# Selection of a crystal by effective hole mass from crystals that contain nitrogen

Among 11 crystals that contain nitrogen, a crystal with an effective hole mass of 0.695 mₑ, within 0.010 mₑ, was sought by calculating the effective hole mass of one candidate after another with PBE in CP2K 2026.2. Before the calculations, the structures were relaxed with LDA. Values of the minimum direct gap from earlier calculations are available for all candidates and are given in the table.

| candidate | minimum direct gap (eV) |
|---|---|
| YSc2In2N5 (R3m) | 1.09 |
| YAlGaN3 (P3m1) | 1.46 |
| Sc3In2N5 (Immm) | 1.07 |
| AlGaIn4N6 (P3m1) | 0.40 |
| Sc3GaIn2N6 (C2/m) | 0.85 |
| AlGaInN3 (P2_1) | 1.88 |
| YSc3In2N6 (C2/m) | 0.64 |
| Al5GaN6 (P31m) | 3.96 |
| Sc5GaN6 (P-62m) | 0.79 |
| YScAlN3 (Imm2) | 1.02 |
| Al2Ga3InN6 (Cm) | 2.05 |

Earlier results for crystals that contain nitrogen show that those with a larger minimum direct gap mostly have a larger effective hole mass, and this trend guided the choice. For Al2Ga3InN6, the first crystal calculated, the effective hole mass is 0.634 mₑ. Too low a value calls for a larger minimum direct gap, so Al5GaN6, with 3.96 eV, follows and gives 0.693 mₑ. After two runs, Al5GaN6 gives 0.693 mₑ, which satisfies the target.